## Setting the lattice parameter a of KIn3 (Fm-3m) by share of In replaced by Ga

At what share of In replaced by Ga does the lattice parameter a of KIn3 (Fm-3m) reach 7.014 Å, within 0.030 Å? Calculations with PBEsol in SIESTA answer this. Calculations can be done for 0, 33.3, 66.7 and 100 % and for no other setting.

The first run, at 33.3 %, gives 7.460 Å.

The value is too high, and one point gives no direction. A second run at 0 % gives 7.644 Å.

The last step went the wrong way. So we try 100 %, on the other side, and get 7.032 Å.

The target is 7.014 Å, and this result lies within the tolerance. We stop here.